Finding the shear strain between [11-20] and [1-100] that gives TiNb2Mo3N6 (P3m1) its wanted mean nearest-neighbour distance

For TiNb2Mo3N6 (P3m1), we search for the shear strain between [11-20] and [1-100] that brings the mean nearest-neighbour distance to 2.170 Å, within 0.001 Å. Each run uses r2SCAN in VASP. Only the settings 0, +2.25, +4.5 and +6.75 % are available for a run, and the search stays within them.

The first run, at +6.75 %, gives 2.163 Å. The search starts at the end of the available range, but the value there is too low. As a result, every remaining candidate lies on one side, and +2.25 % comes next. It yields 2.170 Å. The result falls within the tolerance, which completes the search.